This search looked among 10 point defects in crystals that contain zinc for one with a defect formation energy of -0.95 eV, within 0.20 eV, calculating one candidate after another with PBEsol in Quantum ESPRESSO 7.5.

For each candidate the outward shift of the neighbours was known from earlier calculations, as listed in the following table.

```
candidate  crystal structure                                                                                       defect  mean outward shift of neighbours (Å)
NaZnAs                P4/nmm                       Zn vacancy, +2.25% biaxial strain in the (001) plane, cell of 23 atoms                                   0.0
MgZnSn2O6                 R3                                                          Sn-on-Mg antisite, cell of 40 atoms                                   0.1
Zn2SeS                  P3m1  Zn vacancy (next to 3 S and 1 Se), +3% biaxial strain in the (0001) plane, cell of 35 atoms                                   0.0
Zn11Co2                I-43m                                                                 Co vacancy, cell of 25 atoms                                   0.0
ZnCdO2                  P3m1                                                          Zn-on-Cd antisite, cell of 36 atoms                                  -0.2
Mg3ZnO4                Pm-3m                                                                 Zn vacancy, cell of 31 atoms                                   0.1
MgZn3O4                 P3m1                                                    O vacancy (site 2 of 4), cell of 31 atoms                                  -0.1
ZnCd5O6                P-3m1                                            Zn-on-Cd antisite (site 2 of 3), cell of 36 atoms                                  -0.1
MgZnSi2O6                 R3                                                          Zn-on-Mg antisite, cell of 40 atoms                                   0.0
LaZn3Si2              P6/mmm                                                                 Si vacancy, cell of 35 atoms                                  -0.1
```

Earlier results for point defects in crystals that contain zinc showed that those with a larger outward shift of the neighbours mostly had a higher defect formation energy. This guided the choice of candidates. First, the Sn-on-Mg antisite in MgZnSn2O6 was calculated: 4.76 eV. Since the value exceeded the target, the O vacancy in MgZn3O4, with its smaller outward shift of the neighbours of -0.1 Å, was taken next, giving 4.38 eV. This was too high, so a crystal with a smaller outward shift of the neighbours came next: the Zn-on-Cd antisite in ZnCdO2, whose outward shift of the neighbours was -0.2 Å. It gave -1.06 eV. This one fell within the tolerance and was taken as the result of the search for -0.95 eV.